We sought, among 11 crystals of space group R3m, a crystal with an elastic constant C13 of 142 GPa to within 6 GPa. Candidates were calculated one after another with PET-OMAD-S using UPET 0.3.1. Values of the formation energy from earlier calculations are collected for all candidates in the following table.

```
candidate   formation energy (eV/atom)
Cd7SeS6                        -0.6201
CdSnBiP                         0.0272
AgPtRh3                         0.0959
NbVSiC                         -0.5119
HfTi3CN3                       -1.7138
Hg4Te2SeS                      -0.1368
Nb3VC2N2                       -0.8700
BeHg4Te4Se                     -0.1397
ZnIn4P4S                       -0.2923
HgSnTeSe                       -0.2353
HgSnTeS                        -0.0973
```

Among crystals of space group R3m, a higher formation energy has mostly been found together with a lower elastic constant C13 in earlier results, and the selection of candidates was guided accordingly. The first candidate, CdSnBiP, gives an elastic constant C13 of 19 GPa. The value lies below the target. The next candidate, Nb3VC2N2, has a lower formation energy of -0.8700 eV/atom and gives 229 GPa. Fitting a straight line to the last two points, the target corresponds to a formation energy near -0.4983 eV/atom. NbVSiC, at -0.5119 eV/atom, is the nearest candidate left and yields 144 GPa. As this value matches the target within the tolerance, the search ends with this crystal, after three runs in total.